### Screening antimony-doped crystals for a target change in volume per atom

We searched among 11 antimony-doped crystals for one with a change in volume per atom of −1.05 %, within 0.20 %, calculating the change in volume per atom with PBE+D3(BJ) in the unnamed code for one candidate at a time.

The following table gives, for each candidate, the distance to the site's neighbours known from earlier calculations.

| candidate | crystal structure | defect | mean distance to neighbours (Å) |
|---|---|---|---|
| WMo2SnTe8 | Pm | Sb-doped, cell of 24 atoms | 2.8024 |
| Mo4TeSe4S3 | Cm | Sb-doped, cell of 24 atoms | 2.7603 |
| NbMoS4 | P-6m2 | Sb-doped, +3% biaxial strain in the (0001) plane, cell of 24 atoms | 2.6106 |
| VWS4 | P-6m2 | Sb-doped, cell of 24 atoms | 2.5443 |
| Mo4SeS7 | P3m1 | Sb-doped, cell of 48 atoms | 2.6470 |
| TiPdMoS6 | Cm | Sb-doped, cell of 45 atoms | 2.8210 |
| WMoSe2S2 | Pm | Sb-doped, cell of 24 atoms | 2.6114 |
| Zr2TeS3 | P3m1 | Sb-doped, +3% biaxial strain in the (0001) plane, cell of 24 atoms | 2.8682 |
| Ti4Te3Se3S2 | P3m1 | Sb-doped, cell of 36 atoms | 2.9792 |
| W3MoS8 | Imm2 | Sb-doped, cell of 48 atoms | 2.5455 |
| Ge5Se3S7 | P3m1 | Sb-doped, cell of 60 atoms | 2.6904 |

The choice of candidates was guided by earlier results for antimony-doped crystals, in which a larger distance to the site's neighbours mostly goes together with a smaller change in volume per atom. For the first candidate, Sb-doped NbMoS4, we obtain a change in volume per atom of 0.23 %. The value exceeds the target, and we therefore selected Sb-doped Ge5Se3S7, whose distance to the site's neighbours of 2.6904 Å is larger. Its calculation gives 1.04 %. Contrary to the rule of thumb, the result for Sb-doped Ge5Se3S7 moved away from the target, indicating that the distance to the site's neighbours is not the sole factor, and the search continued with the remaining candidates. As the value lies above the target, the search continued with Sb-doped Zr2TeS3, which has a larger distance to the site's neighbours of 2.8682 Å and gives −0.39 %. A straight line through the last two results puts the target at a distance to the site's neighbours of about 2.9503 Å. Of the candidates left, Sb-doped Ti4Te3Se3S2 comes nearest, with 2.9792 Å. It gives −1.04 %. The crystal thus meets the target of −1.05 % within the tolerance and is the one the search was aimed at.